Which of 12 crystals that contain aluminium has an effective hole mass of 0.698 mₑ, within 0.090 mₑ? The effective hole mass is calculated for one candidate at a time, with vdW-DF in SIESTA 5.4.2. The geometries entering these calculations come from an earlier relaxation with PBEsol.

The band gap of each candidate is known from earlier calculations and is listed in the following table.

```
candidate          band gap (eV)
BaHfAl2O6 (R32)            3.347
YScAlInN4 (Pm)             1.114
BaAl2SnO6 (R32)            0.406
AlGa2BN4 (Pm)              3.199
ScAl2Ga5O12 (R3)           3.639
BaZrAl2O6 (R32)            3.094
Y2ScAl2In3N8 (Pm)          1.547
Y2Sc3Al2InN8 (Pm)          0.837
BaTiAl2O6 (R32)            1.564
YAl2Ga5O12 (R3)            3.222
Al2Ga5BiO12 (R3)           2.213
VAlO4 (I4_1/a)             1.869
```

Earlier results for crystals that contain aluminium show that those with a larger band gap mostly have a larger effective hole mass. This guides the choice of the next candidate.

1. The calculation for BaTiAl2O6, the first candidate, yields 1.032 mₑ.
2. Since the value lies above the target, YScAlInN4 follows, with its smaller band gap of 1.114 eV. It yields 0.484 mₑ.
3. A linear estimate from the last two results suggests a band gap of about 1.290 eV. The closest remaining candidate is Y2ScAl2In3N8, at 1.547 eV, which yields 0.702 mₑ.

This crystal is therefore the one that was sought, and the search ends here.